**Searching crystals that contain gallium for a target minimum direct gap**

The goal is to find, among 12 crystals that contain gallium, one with a minimum direct gap of 2.14 eV ± 0.20 eV. Each candidate is calculated with HSE06 in the unnamed code. For each candidate, the volume per atom is already known from previous calculations:

```
candidate           volume per atom (Å³)
ScGa2InO6 (Imm2)                  11.250
AlGaCu2Te2Se2 (C2)                24.810
Ga2In2Sb3As (Pmm2)                30.294
GaAuS2 (I-42d)                    21.288
GaCuS2 (I-42d)                    18.950
AlGa3As3P (Pmm2)                  22.289
Mg2GaAgTe4 (I-42m)                32.348
Ba2Sc3GaO8 (P3)                   18.416
AlGaIn2Te4 (I-42m)                30.854
AlGaIn2Se4 (I-42m)                26.215
Al2GaSbAs2 (P3m1)                 24.988
AlGaIn2S4 (I-42m)                 23.628
```

Among crystals that contain gallium, a larger volume per atom has mostly gone with a smaller minimum direct gap in earlier results. The search uses this to pick candidates.

We start with AlGaIn2Te4. Its minimum direct gap comes out as 0.29 eV. Since the value is too low, we choose AlGaIn2S4, whose volume per atom is smaller at 23.628 Å³. The result is 0.68 eV. The result is below the target. We move to a smaller volume per atom and try Ba2Sc3GaO8 (18.416 Å³), which gives 4.92 eV. A straight line through the two latest results suggests a volume per atom of about 21.833 Å³. The next run is for AlGa3As3P, at 22.289 Å³, and gives 1.81 eV. The last two results, on a straight line, reach the target at a volume per atom of about 21.878 Å³. We take GaAuS2 (21.288 Å³), the nearest remaining, and get 1.00 eV. GaAuS2 goes against the rule of thumb: its result is further from the target, so other factors besides the volume per atom matter. Since the value is too low, we choose GaCuS2, whose volume per atom is smaller at 18.950 Å³. The result is 2.15 eV. With this result, the sought crystal is found and the search is complete.